A search for a set formation energy across crystals that contain titanium

Goal: pick, from 10 crystals that contain titanium, a crystal with a formation energy of −0.4258 eV/atom within 0.0300 eV/atom. The formation energy comes from PET-OMat-S runs in UPET, one candidate at a time.

The following table gives the volume per atom of the candidates, taken from earlier calculations.

```
candidate          volume per atom (Å³)
ZrTiVSi6 (P2)                     14.55
TiMoCS (P-6m2)                    12.58
TiReSi (P-62m)                    14.51
TiAlCoIr (Pmmm)                   13.66
TiAlCoMo (F-43m)                  14.32
TiPd3 (I4/mmm)                    15.18
TiTa2 (P-3m1)                     17.88
ZrHfTiN3 (I4mm)                   11.29
HfTi2TaSi4 (Pmm2)                 15.86
HfTiSiGe (P2_1/m)                 16.74
```

Among crystals that contain titanium, those with a larger volume per atom mostly have a higher formation energy, according to earlier results. We use this to choose the next candidate. First, TiReSi yields −0.7220 eV/atom. That is too low, so the next candidate has a larger volume per atom: HfTi2TaSi4, at 15.86 Å³. It gives −0.4287 eV/atom. That value meets the target, which identifies this crystal and ends the search.